## Search for a target density of states near the Fermi level among crystals that contain sulfur

Among 12 crystals that contain sulfur, a crystal with a density of states near the Fermi level of 0.61 states/eV per atom, within 0.02 states/eV per atom, is sought. Candidates are calculated one after another with LDA, using VASP. Structural relaxation had been performed separately, with PBEsol, before the values reported here were computed.

The table below gives the known mean atomic mass of every candidate.

| candidate | structure | mean atomic mass (u) |
|---|---|---|
| MnS | NiAs type | 43 |
| Ti2SnPbS6 | P4/mmm | 61 |
| GaSnSbS4 | I-4m2 | 63 |
| TiNbS4 | R-3m | 45 |
| MoCS | Cmc2_1 | 47 |
| CoSbS | Pmn2_1 | 71 |
| VCrS4 | Cmmm | 39 |
| LaYCuS4 | I4mm | 60 |
| NaSr2TaS6 | Fm-3m | 57 |
| MnZnSeS | R3m | 58 |
| Mn2NiSe2S | P3m1 | 60 |
| Mn2CuSe2S | P3m1 | 61 |

Among crystals that contain sulfur, earlier results indicate that a higher mean atomic mass mostly goes with a lower density of states near the Fermi level. The search uses this as a guide.

The search starts with CoSbS, for which the calculation gives 0.20 states/eV per atom. To bring the result up, a candidate with a lower mean atomic mass is needed. The next calculation is for NaSr2TaS6, with a mean atomic mass of 57 u, and gives 0.78 states/eV per atom. Since the value exceeds the target, the next candidate should have a higher mean atomic mass. The calculation for GaSnSbS4, whose mean atomic mass is 63 u, gives 0.25 states/eV per atom. As the value is too low, a candidate with a lower mean atomic mass is selected, namely MnZnSeS, with 58 u. Its result is 0.60 states/eV per atom. This lies within the tolerance, and the crystal is accordingly the one being looked for.